Problem: at which biaxial strain in the (001) plane does the minimum optical phonon frequency of WSi2 (I4/mmm) reach 271.59 cm⁻¹, within 1.00 cm⁻¹? Calculations with PBEsol in GPAW answer this. Runs can be done only at -1.5, -1, -0.5 and 0 %.

Starting at −0.5 %, the result is 268.02 cm⁻¹.

Since the value is too low and a single run gives no direction, a second run follows at −1 %, with 273.72 cm⁻¹. Conclusion: no setting meets the target. −1 % and −0.5 % are neighbours, and the target of 271.59 cm⁻¹ falls between their results without either coming within the tolerance. Closest is −1 % at 273.72 cm⁻¹, and linear interpolation puts the target near −0.81 %.